## Which pressure yields the wanted lattice parameter c for Ga2SbAs (P-4m2)

Task: find the pressure at which the lattice parameter c of Ga2SbAs (P-4m2) reaches 2.998 Å, within 0.003 Å. Calculations with PET-OMAD-S in UPET 0.3.1 answer this. Runs are possible only at 0, 1, 2 and 3 GPa.

A first calculation at 3 GPa returns 2.963 Å. So far the result is too low, and pressure usually shortens the lattice parameters. That points to 2 GPa, which gives 2.975 Å.

A straight line through the last two runs reaches the target near 0.1 GPa. The nearest available setting is 0 GPa, which gives 3.005 Å. With the target bracketed by 0 GPa and 2 GPa, 1 GPa is tried next. Result: 2.988 Å. The search ends without a match. Between the neighbouring settings 0 GPa and 1 GPa the target of 2.998 Å is crossed, yet both results miss the tolerance. 0 GPa comes closest, at 3.005 Å. Linear interpolation puts the target near 0.4 GPa.